### CoMo2S4 (C2/m): volume per atom as a function of biaxial strain in the (010) plane

A search was made for the biaxial strain in the (010) plane that brought the volume per atom of CoMo2S4 (C2/m) to 15.509 Å³, within 0.030 Å³, using calculations with PET-OMat-S in UPET. Only the settings -1, 0, +1 and +2 % were accessible to the calculations.

The initial setting was 0 %, for which 15.275 Å³ was obtained. The current value was too low, and because stretching a crystal usually gives it more volume, the search turned to the side this implied. At +1 % the result was 15.508 Å³. As this was within the tolerance, the search stopped at that point.